To find which of 13 crystals of three elements reaches an effective hole mass of 1.562 mₑ to within 0.050 mₑ, candidates were calculated in turn using GLLB-SC as implemented in GPAW 26.7.0. Before the calculations, the structures were relaxed with PBEsol.

The table below lists the candidates together with their band gap, taken from earlier calculations.

```
candidate          band gap (eV)
Si3Ge5Sn2 (C2)             0.863
LiPN2 (I-42d)              6.683
Zn2TeSe (P3m1)             1.120
MgHgSe2 (P-4m2)            1.594
SrGa2As2 (P2_1/c)          1.847
ScGaO3 (P6_3/mmc)          5.367
Cd6SeS5 (Cm)               2.184
IClO (R-3)                 2.216
SnSiO4 (Cmmm)              4.488
SnSiO4 (I4_1/amd)          4.765
Ba2PI (R-3m)               2.799
PbCO3 (Pnma)               5.679
Tl2SiF6 (Fm-3m)            8.090
```

The choice was guided by earlier results for crystals of three elements, in which a larger band gap usually accompanied a larger effective hole mass.

1. For Zn2TeSe, the first crystal calculated, the effective hole mass is 0.261 mₑ.
2. As the value is below the target, SnSiO4 (I4_1/amd) is chosen next for its larger band gap of 4.765 eV, and it gives 3.265 mₑ.
3. Drawing a straight line through the last two points suggests a band gap of roughly 2.699 eV, and Ba2PI, at 2.799 eV, is the closest candidate left. Its value is 1.549 mₑ.

This crystal is therefore the one that was sought, and the search ended there.